The question: at which thickness of a hydrogen-capped film with (110) faces does the minimum direct gap of SiC (zinc blende) reach 1.99 eV, within 0.04 eV? Calculations with LDA in VASP answer it. The atomic positions and cells had already been relaxed with PBE. Runs are available only at 6.2, 9.3, 12.4 and 15.5 Å.

We begin at 12.4 Å. The result is 1.76 eV.

The value lies below the target. One point does not fix the direction. So we try 6.2 Å next, which gives 2.38 eV.

The target is bracketed by 6.2 Å and 12.4 Å. A run at 9.3 Å, inside that range, gives 1.96 eV.

At 9.3 Å the result is 1.96 eV, close enough to 1.99 eV. We stop here, after three runs.